Which shear strain between [1-100] and [0001] brings CoNi2 (CdI2 type) to the wanted mean nearest-neighbour distance

Here is how I looked for the shear strain between [1-100] and [0001] that brings the mean nearest-neighbour distance of CoNi2 (CdI2 type) to 2.416 Å, within 0.002 Å. All runs used PBEsol in VASP 6.6.1. Runs are possible at 0, +2.25, +4.5 and +6.75 % and at no setting in between.

Starting at 0 %, the calculation gave 2.439 Å. After the first result came back too high at an end of the range, the search could only go one way. +4.5 % was next in line and returned 2.416 Å. That was close enough, so the search ended after two runs.